This study addressed the biaxial strain in the (001) plane required for a mean nearest-neighbour distance of 2.0465 Å in La2YAl3O9 (Cmmm), within 0.0009 Å. The mean nearest-neighbour distance was calculated with PBE using VASP. Only the settings 0, +1, +2 and +3 % were available for the calculations.

The search began at +3 %, which gave 2.0547 Å.

The result was too high, so the next setting was taken on the side indicated by the relation that stretching a crystal usually moves its atoms apart. +1 % was then calculated, giving 2.0461 Å.

The target of 2.0465 Å was thus met within the tolerance, and no further runs were made.